Aim: among 13 crystals that contain iridium, find one with a Sommerfeld coefficient of 6.13 mJ/(K²·mol of atoms), within 0.10 mJ/(K²·mol of atoms). Candidates are calculated one by one with PBEsol+DMFT in w2dynamics. Geometries come from an earlier relaxation with PBEsol. The calculations assume a paramagnet at 600 K.

Candidates and their quasiparticle mass enhancement from prior calculations:

```json
[
  {"candidate": "CoIr2Ru", "structure": "Cm", "mass enhancement": 1.5},
  {"candidate": "PtIrMo6", "structure": "Pm-3", "mass enhancement": 1.1},
  {"candidate": "AlCoNiIr", "structure": "Pmmm", "mass enhancement": 1.8},
  {"candidate": "MnIr3", "structure": "Cu3Au type", "mass enhancement": 2.4},
  {"candidate": "Mn2Ir7", "structure": "P-31m", "mass enhancement": 2.5},
  {"candidate": "MnIr5", "structure": "Cmmm", "mass enhancement": 2.0},
  {"candidate": "Ni3Ag4Ir", "structure": "R3m", "mass enhancement": 2.4},
  {"candidate": "Co3Ni2IrRu2", "structure": "Pmmm", "mass enhancement": 1.9},
  {"candidate": "Mn3FeIr12", "structure": "Im-3m", "mass enhancement": 2.0},
  {"candidate": "Fe2Ni2Ir5Si", "structure": "P4/mmm", "mass enhancement": 1.9},
  {"candidate": "Ni2Ir7", "structure": "P-31m", "mass enhancement": 1.2},
  {"candidate": "AlNiCuIr", "structure": "Pmmm", "mass enhancement": 1.2},
  {"candidate": "MnFeIr6", "structure": "P4/mmm", "mass enhancement": 1.7}
]
```

Earlier results for crystals that contain iridium show that a larger quasiparticle mass enhancement mostly goes with a larger Sommerfeld coefficient. This guides the choice of the next candidate. Run 1: Fe2Ni2Ir5Si. Result 4.69 mJ/(K²·mol of atoms). A larger quasiparticle mass enhancement should raise the result. Candidate MnIr5 (2.0) gives 4.67 mJ/(K²·mol of atoms). MnIr5 does not follow the rule of thumb: its result is further from the target. Other factors besides the quasiparticle mass enhancement play a part. Being below the target, this result points to a crystal with a larger quasiparticle mass enhancement. MnIr3, whose quasiparticle mass enhancement is 2.4, gives 6.12 mJ/(K²·mol of atoms). This crystal meets the target within tolerance, found after three runs. End of search.